Finding the biaxial strain in the (11-20) plane that gives CdHgAsI (R3m) a target volume per atom

At what biaxial strain in the (11-20) plane does the volume per atom of CdHgAsI (R3m) reach 35.3 Å³, to within 0.1 Å³? This is answered with a series of MACE-MPA-0 calculations in MACE 0.3.16. No intermediate settings are available, as runs are limited to 0, +0.75, +1.5 and +2.25 %.

A first calculation at 0 % returns 35.0 Å³. At this point the result is too low. It is known that stretching a crystal usually gives it more volume, so the search moves to +1.5 %, obtaining 35.6 Å³. A linear estimate from the last two results puts the target at roughly +0.75 %, so the next run is at +0.75 %. It gives 35.3 Å³. That is within the tolerance of the target value, and no further runs are needed.